Given 12 crystals that contain oxygen, we look for one whose transverse speed of sound equals 3.804 km/s within 0.060 km/s, calculating candidates one by one with SevenNet-0 in SevenNet 0.13.0.

For all candidates, the mean atomic mass is available beforehand:

| candidate | mean atomic mass (u) |
|---|---|
| TaHgO3 (cubic perovskite) | 85.91 |
| Ba2TiRuO6 (P4/mmm) | 51.96 |
| Ca8BiSb3O2 (Amm2) | 66.21 |
| K2TaNbO6 (Fm-3m) | 44.80 |
| LiBiO3 (R-3c) | 52.78 |
| TaNbO4 (P2_1/c) | 56.31 |
| TiSnPb2O6 (Amm2) | 67.70 |
| TiSiN2O (Cc) | 23.99 |
| SiGeO4 (I-4) | 27.45 |
| ScAlGaInO6 (Cm) | 35.25 |
| ZrHf3O8 (P1) | 62.89 |
| Mg2Zn3CdO6 (Cm) | 37.76 |

Earlier results for crystals that contain oxygen show that those with a higher mean atomic mass mostly have a lower transverse speed of sound. This guides the choice of the next candidate.

Start with Ba2TiRuO6. The result is 3.394 km/s. The result falls short of the target. We therefore choose Mg2Zn3CdO6, whose mean atomic mass is lower (37.76 u), and obtain 2.770 km/s. Contrary to the expected trend, Mg2Zn3CdO6 lies further from the target. The mean atomic mass alone does not decide the outcome, and we proceed. With the value below the target, we moved to SiGeO4, whose mean atomic mass of 27.45 u is lower, and found 2.894 km/s. The result is below target, so a lower mean atomic mass is called for. TiSiN2O has 23.99 u and comes out at 3.826 km/s. This is the required crystal. The search took four runs.